Calculations with PBE in VASP determine at which pressure the mean nearest-neighbour distance of NbN (rock salt) reaches 2.198 Å within 0.001 Å. The accessible settings are limited to 0, 2.5, 5, 7.5 and 10 GPa.

The first run, at 0 GPa, gives 2.209 Å. Because pressure usually brings the atoms closer together, a value that is too high calls for 5 GPa. This gives 2.198 Å. This is within tolerance of the target, and the search ends.